Ga2AsP (P-4m2): volume per atom as controlled by biaxial strain in the (100) plane

Target: a volume per atom of 21.504 Å³ ± 0.020 Å³ for Ga2AsP (P-4m2). The setting varied is biaxial strain in the (100) plane, and each run is a PBEsol calculation in the unnamed code. The available settings are limited to -0.5, 0, +0.5 and +1 %.

The first run, at 0 %, gives 21.337 Å³. The value so far is too low. Since stretching a crystal usually gives it more volume, the next run used +0.5 %, which gave 21.493 Å³. The result falls within the tolerance, which completes the search.